Step by step: matching a target Fermi velocity among crystals of space group P3m1 that contain iodine

The task is to pick, from 9 crystals of space group P3m1 that contain iodine, a crystal whose Fermi velocity is 5.52 ×10⁵ m/s, give or take 0.10 ×10⁵ m/s. Each candidate is calculated in turn with rev-vdW-DF2, using VASP.

Before we begin, it helps to look at the mean nearest-neighbour distance of each candidate. The values come from earlier calculations and are shown below.

| candidate | mean nearest-neighbour distance (Å) |
|---|---|
| AuBIN | 1.88 |
| SiBiI | 2.87 |
| CoNiAsI | 2.33 |
| CoNiSbI | 2.54 |
| SiSbI | 2.82 |
| TaInPI | 2.62 |
| CoNiPI | 2.23 |
| Cr2PI | 2.38 |
| SiPI | 2.54 |

When we choose among the candidates, a pattern from earlier results helps. In crystals of space group P3m1 that contain iodine, those with a larger mean nearest-neighbour distance mostly also have a higher Fermi velocity.

The first candidate is CoNiAsI. Its Fermi velocity comes out as 3.14 ×10⁵ m/s. Too low, so next comes SiBiI with a larger mean nearest-neighbour distance of 2.87 Å, giving 5.47 ×10⁵ m/s. That is within the tolerance, which means we have found the crystal we wanted.